Screening films that contain selenium by ionisation energy

Which of 13 films that contain selenium has an ionisation energy of 5.56 eV, within 0.05 eV? The ionisation energy is calculated with LDA in Quantum ESPRESSO, one candidate at a time.

Values of mean nearest-neighbour distance from earlier calculations are available for all candidates and are shown in the following table.

| candidate | crystal structure | film | mean nearest-neighbour distance (Å) |
|---|---|---|---|
| Pb5SeS4(100) | I4/mmm | 4.2 Å | 2.6949 |
| Sc2SeS2(100) | I-4m2 | 5.7 Å | 2.4111 |
| Zn3Hg2Te4Se(010) | Imm2 | 8.7 Å | 2.5759 |
| CdHgSeS(11-20) | R3m | 4.2 Å | 2.4653 |
| Si4SeO7(110) | – | 12 Å, Se at the surface | 1.6455 |
| Cd2TeSe(11-20) | P3m1 | 11.0 Å | 2.6199 |
| Cd2SeS(100) | Pmn2_1 | 4.2 Å | 2.4532 |
| Zn5Se2S3(11-20) | R3m | 5.7 Å | 2.2786 |
| MgHgSe2(11-20) | P3m1 | 8.5 Å | 2.5274 |
| Zn3Cd2Se2S3(11-20) | R3m | 5.9 Å | 2.3187 |
| K2Se(111) | antifluorite | 4.3 Å | 3.2186 |
| Pb2TeSe(11-20) | R-3m | 8.8 Å | 2.8775 |
| SnPb4Se5(100) | I4/mmm | 4.3 Å | 2.7741 |

Earlier results show a trend for films that contain selenium. Those whose mean nearest-neighbour distance is larger mostly have a lower ionisation energy, and this guides the selection.

The first candidate is CdHgSeS(11-20), with an ionisation energy of 5.73 eV.

Since the value is above the target, the next candidate has a larger mean nearest-neighbour distance: MgHgSe2(11-20) at 2.5274 Å, giving 5.98 eV.

Contrary to the rule of thumb, MgHgSe2(11-20) lies further from the target than the previous candidate. The mean nearest-neighbour distance evidently does not decide the outcome alone, and the search goes on. To bring the value down, Pb5SeS4(100) is chosen for its larger mean nearest-neighbour distance of 2.6949 Å. It yields 5.02 eV.

From a straight line through the last two points, the target lies at a mean nearest-neighbour distance of about 2.6007 Å, so Cd2TeSe(11-20), the nearest remaining candidate at 2.6199 Å, is next and gives 5.58 eV.

This is the crystal the search was looking for.